Locating the pressure that yields a desired lattice parameter c for Al4TeSeS2 (P3m1)

This section locates the pressure at which the calculated lattice parameter c of Al4TeSeS2 (P3m1) equals 16.0657 Å, within 0.0900 Å. All runs use r2SCAN+D3(BJ) in VASP. The accessible settings are restricted to 0, 1.5, 3 and 6 GPa.

The first run, at 0 GPa, gives 16.3312 Å.

3 GPa is chosen next because the value is too high and pressure usually shortens the lattice parameters. This run gives 15.5788 Å.

From a straight line through the last two runs, the target lies near 1.1 GPa. Running at the nearest setting, 1.5 GPa, yields 15.8615 Å.

The target of 16.0657 Å is bracketed by the neighbouring settings 0 GPa and 1.5 GPa, and no setting lies in between. Of the two, 1.5 GPa comes closer with 15.8615 Å, still outside the tolerance. Linear interpolation suggests about 0.8 GPa.